# Search over the biaxial strain in the (0001) plane for a target density of states near the Fermi level in ZrVSe2S2 (P-3m1)

Calculations with PBE+D3(BJ) (VASP) are used to find the biaxial strain in the (0001) plane that brings the density of states near the Fermi level of ZrVSe2S2 (P-3m1) to 0.494 states/eV per atom, within 0.010 states/eV per atom. Calculations are available only at the following settings: -1.5, 0, +1.5 and +3 %.

The first setting, 0 %, yields 0.422 states/eV per atom.

This is below the target. A second run at -1.5 % establishes the direction and gives 0.411 states/eV per atom.

Since the previous step increased the deviation, the next setting is +1.5 %, on the other side, with 0.457 states/eV per atom.

A linear fit to the two most recent results places the target near +3.9 %. At +3 %, the nearest setting available, the result is 0.521 states/eV per atom.

Neither +1.5 % nor +3 %, two neighbouring settings whose results enclose the target of 0.494 states/eV per atom, comes within the tolerance. +3 % is closest, with 0.521 states/eV per atom. By linear interpolation, the target would be reached at about +2.4 %.